**The mean nearest-neighbour distance of Nb3Co7Mo3 (R3m) as a function of strain along [0001] under uniaxial stress**

The question addressed is which strain along [0001] under uniaxial stress brings the mean nearest-neighbour distance of Nb3Co7Mo3 (R3m) to 2.4469 Å, within 0.0010 Å. Answers are obtained from LDA calculations carried out in VASP 6.6.1. Within this study, a crystal can be evaluated at -2, -1, 0, +1 and +2 % only.

The initial setting is 0 %. This gives 2.4447 Å. The result up to this point is too low. Given that stretching a crystal usually moves its atoms apart, the setting +1 % is examined next. It gives 2.4504 Å. The adjacent settings 0 % and +1 % enclose the target of 2.4469 Å between their results, and no further setting lies between them. Neither result is within the tolerance. The closest result is that of 0 %, 2.4447 Å, and a straight line between the two reaches the target near +0.4 %.